We calculate the effective electron mass of 14 crystals that contain aluminium one after another, with PBEsol in VASP, until one lands within 0.03 mₑ of 0.12 mₑ.

Earlier calculations give the minimum direct gap of each candidate:

| candidate | structure | minimum direct gap (eV) |
|---|---|---|
| Al2CdTe4 | P-42m | 1.516 |
| ScAlIn2N4 | P2/m | 1.434 |
| AlInO3 | Imma | 1.894 |
| Ba4Y2ScAlSe10 | Cm | 1.520 |
| HfZnAl2N4 | Pm | 2.443 |
| Al3BN4 | P-43m | 3.240 |
| YAlSi2O7 | C2 | 4.856 |
| Sc2Al2InN5 | I4/mmm | 0.713 |
| AlGa2In2N5 | Imm2 | 0.878 |
| La2ScAlO6 | R3 | 4.157 |
| LiAlO2 | I4_1/amd | 6.260 |
| AlGaBi2O6 | P-6m2 | 1.598 |
| SrZrAl2O6 | I-42m | 2.818 |
| Al2InAs3 | I-4m2 | 0.985 |

In crystals that contain aluminium, a larger minimum direct gap usually comes with a larger effective electron mass, according to earlier results. The search relies on this.

1. For AlGaBi2O6, the first candidate, the calculation gives 0.28 mₑ.
2. The result exceeds the target. We move to a smaller minimum direct gap and pick AlGa2In2N5 (0.878 eV), which gives 0.12 mₑ.

The result matches the target of 0.12 mₑ within the tolerance. This is the crystal the search looks for.